# Candidates from crystals that contain oxygen with a target Debye temperature

To find which of 11 crystals that contain oxygen reaches a Debye temperature of 364 K within 10 K, the Debye temperature is calculated for one candidate after another with SevenNet-0 in SevenNet.

The volume per atom of each candidate is known from previous calculations:

| candidate | volume per atom (Å³) |
|---|---|
| ZnCd3O4 (P-43m) | 15.77 |
| Lu2AlGaO6 (Cm) | 12.06 |
| Na3AuO (Pm-3m) | 19.97 |
| GeCO4 (P2) | 10.58 |
| Ba2RuSnO6 (Fm-3m) | 14.23 |
| Mg4CdO5 (Immm) | 10.53 |
| Zr2SiSnO8 (I-4m2) | 12.53 |
| ZrGeO4 (P4/nbm) | 10.74 |
| TaNbO4 (Pmn2_1) | 12.15 |
| Li2CuAuO2 (Fmmm) | 12.53 |
| SrTi2PbO6 (I4mm) | 12.95 |

Trend from earlier results, limited to crystals that contain oxygen: larger volume per atom, mostly lower Debye temperature. Candidates are picked accordingly. Starting with ZnCd3O4 gives a Debye temperature of 262 K. The result falls short of the target. Next is a crystal with a smaller volume per atom, SrTi2PbO6 (12.95 Å³), which gives 362 K. This crystal meets the criterion, so no further candidates are checked.